The target is a longitudinal speed of sound of 3.30 km/s within 0.20 km/s. Candidates are 11 crystals that contain gallium, calculated successively with MACE-MPA-0 in MACE 0.3.16.

Already known for all candidates is the mean atomic mass, shown below.

<table>
<tr><th>candidate</th><th>structure</th><th>mean atomic mass (u)</th></tr>
<tr><td>Sc3AlGaInN6</td><td>Cm</td><td>36</td></tr>
<tr><td>AlGa2As2N</td><td>Pm</td><td>55</td></tr>
<tr><td>Cs2GaAuI6</td><td>P4/mmm</td><td>129</td></tr>
<tr><td>GaInSbAs</td><td>R3m</td><td>95</td></tr>
<tr><td>Y2GaInO6</td><td>P-6m2</td><td>46</td></tr>
<tr><td>Ga2Pt</td><td>antifluorite</td><td>112</td></tr>
<tr><td>GaInAg2S4</td><td>I-42m</td><td>66</td></tr>
<tr><td>GaIn2Sb3</td><td>P3m1</td><td>111</td></tr>
<tr><td>Ga2Pd3Pt3</td><td>Fmmm</td><td>130</td></tr>
<tr><td>Mn3GaC</td><td>Pm-3m</td><td>49</td></tr>
<tr><td>Al3GaInN5</td><td>R3m</td><td>34</td></tr>
</table>

Guided by earlier results, in which crystals that contain gallium with a higher mean atomic mass mostly show a lower longitudinal speed of sound, the search proceeds accordingly. The first candidate, Al3GaInN5, gives 7.91 km/s. Since the value lies above the target, we turn to Cs2GaAuI6, whose mean atomic mass is higher at 129 u. It gives 2.32 km/s. The linear estimate is a mean atomic mass of about 112 u. Ga2Pt, whose mean atomic mass is 112 u, comes nearest and gives 3.30 km/s. This crystal meets the target of 3.30 km/s, ending the search after three runs.